Strain along [001] under uniaxial stress as a handle on the volume per atom of TiN (rock salt)

For TiN (rock salt), we want the strain along [001] under uniaxial stress that gives a volume per atom of 9.53 Å³ within 0.01 Å³. Calculations with PW91 in VASP 6.6.1 settle this. We can run the calculations at -2, -1, 0, +1 and +2 %, and at no other settings.

At −2 %, the first result is 9.48 Å³. So far the result is too low, and stretching a crystal usually gives it more volume. That points to 0 % as the next setting. It gives 9.59 Å³.

A linear estimate from the last two runs puts the target near −1.1 %. We run at −1 %, the closest setting available, and get 9.54 Å³. That is within the tolerance, which ends the search after three runs.

For reference, here are all the runs in the order they were carried out.

```
strain (%)	volume per atom (Å³)
-2	9.48
0	9.59
-1	9.54
```